Finding the share of N replaced by P that gives NbN (NiAs type) the wanted distance to the site's neighbours

Goal: the share of N replaced by P that brings the distance to the site's neighbours of NbN (NiAs type) to 2.5802 Å, within 0.0200 Å. Each run is a calculation with PET-OMat-S in UPET 0.3.1. The setup allows runs at 0, 5.56, 12.5 and 25 %, with no settings in between or beyond these.

I start at 12.5 %, which gives 2.3842 Å.

That is too low. With one run it is not yet clear which way to go, so a second run is made at 25 %. It gives 2.5734 Å. That is close enough to the target of 2.5802 Å, and the search stops after two runs.